## A crystal with the wanted bulk modulus among crystals that contain vanadium

The aim is to find, among 16 crystals that contain vanadium, one with a bulk modulus of 340.6 GPa, within 7.0 GPa. We calculate the bulk modulus for one candidate at a time with PBEsol in VASP.

Earlier calculations have already provided the volume per atom for all candidates. They are:

```
candidate     structure  volume per atom (Å³)
VRuSb      half-Heusler                17.759
Li3VO4            I-42m                10.520
V3Cr              Fm-3m                12.405
Ta2NbVC4           Pmm2                10.511
V3Mo              Fm-3m                13.503
V4CN3             Pm-3m                 8.530
Hf3VC4            Pm-3m                11.436
TaVMoP3            P3m1                14.207
Ba2TaVO6         P4/mmm                13.050
ZrV3C4            Pm-3m                 9.800
V3CN2              Amm2                 9.233
VGaO4              Cmmm                 9.851
V3Au              Pm-3n                13.890
VGaNi2          Heusler                11.722
Ta2VCN2            P3m1                10.166
V3Cu              Pm-3n                12.585
```

Since earlier results for crystals that contain vanadium show a larger volume per atom mostly going with a lower bulk modulus, the search follows that pattern when choosing candidates.

1. We start with V3CN2, which gives 296.8 GPa.
2. Too low. We move to a smaller volume per atom and try V4CN3 (8.530 Å³), which gives 340.9 GPa.

This is the crystal the search was after, found after two runs.